The aim here is to find the strain along [001] under uniaxial stress at which TiVO4 (Cmmm) has a transverse strain of 0.224 %, within 0.030 %. The calculations use PBEsol in Quantum ESPRESSO. We only have calculations at -1, -0.5, +0.5 and +1 %, so those are the settings to choose from.

The first run, at +0.5 %, gives -0.160 %. The value so far is too low. Since a crystal that is stretched in one direction usually shrinks across it, the next setting to try is -1 %, which gives 0.320 %. The last two points, joined by a straight line, hit the target at about -0.70 %. At -0.5 %, the nearest setting on offer, the result is 0.162 %. No setting hits the target of 0.224 %. The results for -1 % and -0.5 %, which are neighbours, lie on either side of it, but neither is within the tolerance. The closer of the two is -0.5 %, with 0.162 %. A straight line between the two results reaches the target at about -0.70 %.